Using SIESTA 5.4.2 with PBE+D3, the search determines the biaxial strain in the (0001) plane at which the mean nearest-neighbour distance of MgS (P6_3mc) equals 2.4359 Å, within a tolerance of 0.0020 Å. The available settings are -2.4, -1.2, 0, +1.2 and +2.4 %, and runs at any other setting are not possible.

A first calculation at 0 % yields 2.4613 Å. The latest result is too high. The next setting is taken from the side indicated by the fact that stretching a crystal usually moves its atoms apart, so the search proceeds to -1.2 %, where the value is 2.4490 Å.

The linear estimate from the last two runs is about -2.5 %. Taking the nearest available setting, -2.4 %, the calculation gives 2.4369 Å. With this, the target of 2.4359 Å is met within the tolerance, and no further runs are needed.